The goal is to find, among 12 films that contain zinc, one with an electron affinity of 3.861 eV to within 0.040 eV. We compute the electron affinity candidate by candidate, using LDA in SIESTA. Before any of these calculations, the crystal structures had been relaxed with PBEsol, which is another method.

We can write down the band gap for each candidate, since earlier calculations already give it:

| candidate | crystal structure | film | band gap (eV) |
|---|---|---|---|
| TiZnO3(0001) | R-3 | 18.4 Å | 3.12 |
| MgZnO2(100) | Pmmn | 6.0 Å | 1.04 |
| Zn5Se2S3(11-20) | R3m | 7.7 Å | 2.67 |
| ZrZnO3(11-20) | R3c | 5.3 Å | 3.04 |
| Zn3Hg2Te5(100) | I-4m2 | 4.4 Å | 1.88 |
| MgZn2CdO4(11-20) | P3m1 | 5.0 Å | 1.45 |
| Zn3SeS2(11-20) | R3m | 5.8 Å | 2.84 |
| Mg3Zn2O5(100) | C2/m | 4.3 Å | 0.21 |
| Zn3BeSeS3(11-20) | R3m | 9.4 Å | 2.52 |
| ZnCdSe2(010) | Cm | 4.1 Å | 2.62 |
| Mg5Zn10Te9Se6(100) | – | 11 Å, Se at the surface | 1.65 |
| InGaZnO4(11-20) | R3m | 6.6 Å | 1.65 |

Earlier results for films that contain zinc show that those with a larger band gap mostly have a smaller electron affinity, so we use that to choose.

Our first calculation is for Zn5Se2S3(11-20), which comes to 3.450 eV.

The result lies below the target. The next candidate therefore has a smaller band gap, namely Zn3Hg2Te5(100) at 1.88 eV, and gives 3.292 eV.

Here the rule of thumb fails, since Zn3Hg2Te5(100) ends up further from the target, so something besides the band gap plays a part. Since the result falls short of the target, the next candidate should have a smaller band gap. MgZnO2(100), at 1.04 eV, is selected and yields 3.850 eV.

Here we have it: this crystal is the one we wanted.